Which of 15 crystals of space group P-6m2 has a formation energy of -1.66 eV/atom, within 0.07 eV/atom? I worked through them one at a time with PBE calculations in VASP. The table below lists the mean nearest-neighbour distance of every candidate, as known from earlier calculations.

```
candidate,mean nearest-neighbour distance (Å)
MoSnBr2N2,2.31
KSnAsCl2,2.80
TaNbCo6,2.48
AlIn3Ag4,2.89
Zn5Co3Ru2,2.57
TiMo2CN2,2.17
CoCuS2,2.18
InNi3Bi,2.55
Ta2AsP,2.56
MgSc2SiO6,1.89
K2NCl,2.65
Mn2BiSb,2.78
TaV2N3,2.11
YMn6Si3Ge2Sn,2.54
Ta2W3N5,2.21
```

Earlier results for crystals of space group P-6m2 suggest that the formation energy is mostly higher when the mean nearest-neighbour distance is larger. That guided my choice.

1. First I calculated CoCuS2 and got -0.10 eV/atom.
2. Since the value is too high, the next choice is MgSc2SiO6, whose mean nearest-neighbour distance is smaller at 1.89 Å. The result is -2.93 eV/atom.
3. A straight line through the last two results puts the target at a mean nearest-neighbour distance of about 2.02 Å. Of the candidates left, TaV2N3 comes nearest with 2.11 Å, and it gives -1.12 eV/atom.

Going through my results again, the search rule says the crystal I want should have a mean nearest-neighbour distance somewhere from 1.89 Å to 2.11 Å. I checked the candidates I haven't run yet, and none of them lands there. The closest value I have is -1.12 eV/atom, for TaV2N3, so I'll leave the search at that.